### The effective electron mass of crystals of space group I4/mcm that contain oxygen and a search for a target value

The task is to find, among 10 crystals of space group I4/mcm that contain oxygen, a crystal whose effective electron mass is 0.640 mₑ to within 0.020 mₑ. I run PBEsol calculations in Quantum ESPRESSO for one candidate after another. The table shows the minimum direct gap of the candidates, taken from earlier calculations.

| candidate | minimum direct gap (eV) |
|---|---|
| PbZrO3 | 2.2 |
| ScAlO3 | 2.8 |
| AlInO3 | 0.9 |
| SrHfO3 | 4.3 |
| SrZrO3 | 3.7 |
| YAlO3 | 3.6 |
| TiZnO3 | 1.6 |
| CdTiO3 | 1.8 |
| BaZrO3 | 3.2 |
| SrTiO3 | 2.0 |

Earlier results for crystals of space group I4/mcm that contain oxygen show that those with a larger minimum direct gap mostly have a larger effective electron mass. I use this to guide my choice. First I calculate SrZrO3, which gives 0.686 mₑ. Too high, so the next candidate should have a smaller minimum direct gap. I pick YAlO3, with 3.6 eV, which gives 0.632 mₑ. This crystal meets the requirement, so no further candidates need to be checked.